Finding one of the crystals of space group P4/mmm that contain germanium with the wanted maximum zone-centre phonon frequency without LO shift

The question for this part of the work was which of 10 crystals of space group P4/mmm that contain germanium reaches a maximum zone-centre phonon frequency without LO shift of 260.55 cm⁻¹, within 7.00 cm⁻¹. We answered it with r2SCAN calculations in the unnamed code, one candidate after another. For each of the candidates, the bulk modulus is available from previous calculations, as shown below.

```
candidate  bulk modulus (GPa)
WMoSi2Ge2               203.4
Ge2SeS                   64.8
HfNbGe2                 134.9
TiTaGe2                 140.7
TaWGe4                  176.1
SrGe2PbO6               193.0
ZrTaGe2                 137.7
TaWSi2Ge2               193.2
HfTiGe2                 117.4
ZrHfSiGe                119.0
```

Within crystals of space group P4/mmm that contain germanium, earlier results show the bulk modulus and the maximum zone-centre phonon frequency without LO shift rising together for the most part, with a higher bulk modulus mostly meaning a higher maximum zone-centre phonon frequency without LO shift, and this informed the order of the search.

We began with Ge2SeS and obtained a maximum zone-centre phonon frequency without LO shift of 131.52 cm⁻¹.

With the value below the target, we moved to HfTiGe2, whose bulk modulus of 117.4 GPa is higher, and found 255.27 cm⁻¹.

The search therefore stopped with this crystal as the one being looked for.